Finding the biaxial strain in the (001) plane that gives Ba2TiSnO6 (P4/mmm) a target density

Task: find the biaxial strain in the (001) plane at which the density of Ba2TiSnO6 (P4/mmm) reaches 6.680 g/cm³, within 0.010 g/cm³. Each run calculates the density with rigid-ion Morse in LAMMPS. Each run must use one of the following settings: -3, -2, -1 and 0 %.

The search starts at 0 % with a result of 6.637 g/cm³. The value is too low, and stretching a crystal usually lowers its density. The next setting is therefore -1 %, with a result of 6.710 g/cm³. Neither of the neighbouring settings -1 % and 0 % gives a result within the tolerance, although 6.680 g/cm³ lies between their results. The nearer result is that of -1 %, 6.710 g/cm³. The target would be reached at about -0.6 % on a straight line between them.